**Screening crystals that contain tin by minimum direct gap**

Among 14 crystals that contain tin, we look for one with a minimum direct gap of 0.5 eV, to within 0.1 eV. Candidates are calculated one after another with LDA in FLEUR MaX-R8.1. The structures used here are those relaxed with rVV10. The table below gives the known mean atomic mass of each candidate.

\begin{tabular}{lrr}
\hline
candidate & structure & mean atomic mass (u) \\
\hline
CdSnO2 & P4mm & 66 \\
GeSnBi4S8 & C2/m & 92 \\
GeSnO2 & P4/nmm & 56 \\
BaSnO2 & P4mm & 72 \\
ZnSnO2 & P4mm & 54 \\
SnS2 & P6\_3mc & 61 \\
SnS2 & P4\_2/nmc & 61 \\
GeSnSe2 & Pmc2\_1 & 87 \\
ScGeSnSbSe5 & P3m1 & 84 \\
SnO & P4/nmm & 67 \\
GeSnO2 & P4mm & 56 \\
GeSnO4 & P-3m1 & 43 \\
GeSnS2 & Pmc2\_1 & 64 \\
GeSnBi4Se8 & C2/m & 119 \\
\hline
\end{tabular}

Within crystals that contain tin, earlier results show that candidates with a higher mean atomic mass mostly have a smaller minimum direct gap. The next candidate is chosen accordingly. We start with BaSnO2. The result is 1.3 eV. Since the value exceeds the target, we move to a higher mean atomic mass and take GeSnBi4S8, whose mean atomic mass is 92 u. The result is 0.5 eV. This is the crystal that was looked for. The search took two runs.